# Matching a target volume per atom in Ga2CO (P3m1) by varying the pressure

Which pressure gives Ga2CO (P3m1) a volume per atom of 11.73 Å³, within 0.04 Å³? To find out, we ran PET-MAD-S 1.6 calculations in UPET 0.3.1 at several settings. Only the settings 0, 2.5, 5, 7.5 and 10 GPa were available for the runs.

At 0 GPa, the starting point, the result is 12.35 Å³.

With the value too high, the choice of the next setting follows from the fact that pressure lowers the volume per atom. Accordingly, 5 GPa is tried next, and it yields 11.94 Å³.

Based on a linear estimate through the last two runs, the target should lie at about 7.6 GPa. At 7.5 GPa, the nearest available setting, the result is 11.76 Å³.

This lies within the tolerance, which completes the search.